We determine the biaxial strain in the (0001) plane at which AlIn3O6 (R3) attains a mean nearest-neighbour distance of 1.973 Å to within 0.002 Å, using PBEsol in the unnamed code. No setting other than -3.6, -2.4, -1.2 and 0 % can be sampled.

We start at 0 % and obtain 1.996 Å.
−2.4 % is chosen next because the value is too high and stretching a crystal usually moves its atoms apart. This run gives 1.974 Å.
The result is close enough to the target of 1.973 Å, so no further runs are needed.